Looking for the pressure that puts the density of ReMoTe4 (P-6m2) at 8.28 g/cm³ to within 0.02 g/cm³, using rVV10 calculations in the unnamed plane-wave code. The available settings are limited to 0, 0.5, 1 and 2 GPa, and the answer must be sought among these.

Run 1 at 0 GPa gives 8.17 g/cm³.

0.5 GPa is the next setting to try, since the current value is too low and pressure raises the density. It comes out at 8.29 g/cm³.

That matches 8.28 g/cm³ within the tolerance. Search finished.

By interpolation between runs, 8.28 g/cm³ exactly would sit at about 0.458 GPa.